**Setting the biaxial strain in the (0001) plane for a target mean nearest-neighbour distance in ZnS (wurtzite)**

Calculations with PET-OMat-S in UPET 0.3.1 are used to find the biaxial strain in the (0001) plane at which the mean nearest-neighbour distance of ZnS (wurtzite) comes to 2.3533 Å, within 0.0020 Å. The available runs cover -0.8, 0, +0.8 and +1.6 % and nothing in between.

At 0 %, the first calculation yields 2.3589 Å. So far the result is too high, and stretching a crystal usually moves its atoms apart. That points the search toward -0.8 %, where the value becomes 2.3483 Å. No setting reaches the target of 2.3533 Å. It lies between the results for the neighbouring settings -0.8 % and 0 %, but neither is within the tolerance. The closer of the two is -0.8 %, with 2.3483 Å, and a straight line between the two results meets the target at about -0.42 %.